Among 10 crystals of four elements, we search for one with an effective hole mass of 0.620 mₑ within 0.030 mₑ, calculating each candidate separately with PBE in SIESTA 5.4.2. Before these calculations, all structures were relaxed with a different method, PBEsol. Here are the candidates together with their band gap, taken from earlier calculations.

```
candidate	band gap (eV)
Sc5AlIn2N8 (P2)	1.312
Mg2ZnCdO4 (P4mm)	0.741
Al5GaSb5As (Pm)	0.533
GaIn2BN4 (P3m1)	0.521
Sc6AlIn3N10 (Pm)	1.139
ScZnInO4 (R3m)	1.971
AlB2PN2 (I-4m2)	0.997
SrTiAl2O6 (P4/mmm)	0.405
Ga3In3SbP5 (P31m)	0.914
ScGaIn2O6 (R3)	2.388
```

Among crystals of four elements, earlier results show that the effective hole mass is mostly larger where the band gap is larger. This rule guides the search. Starting with Al5GaSb5As, the calculation gives an effective hole mass of 0.160 mₑ. Too low, then. Next is Sc6AlIn3N10, whose band gap of 1.139 eV is larger, and it yields 0.627 mₑ. This is the crystal we were looking for, so the search ends.